Using HSE06 in Quantum ESPRESSO, candidates from 12 crystals of four elements are calculated one after another until one has a minimum direct gap of 1.5 eV, within 0.2 eV. The structures used here were relaxed with PBEsol in advance. Known mean atomic masses of the candidates:

\begin{tabular}{lrr}
\hline
candidate & structure & mean atomic mass (u) \\
\hline
Ba2HfTiO6 & Amm2 & 59.70 \\
K2PdBr3Cl & Amm2 & 65.68 \\
LiCNO & R3m & 12.24 \\
La2YCu3O6 & C2/m & 54.45 \\
K2SrC2O6 & R-3m & 25.98 \\
ZnAu2SiS4 & I-4 & 76.96 \\
BaCaFeH6 & F-43m & 26.59 \\
KLaTi2O6 & P4/mmm & 36.97 \\
NaSr2SiI & P4mm & 70.64 \\
Ba2HfTiO6 & P4/mmm & 59.70 \\
Ba2ScNbO6 & Amm2 & 50.85 \\
K2MgC2O6 & R-3m & 20.23 \\
\hline
\end{tabular}

Among crystals of four elements, a higher mean atomic mass has mostly gone with a smaller minimum direct gap in earlier results, and the choice follows this. For K2MgC2O6, the first candidate, the result is 6.1 eV. Too high. Next comes ZnAu2SiS4, with a higher mean atomic mass of 76.96 u, giving 1.6 eV. With this result the search is complete: this crystal meets 1.5 eV.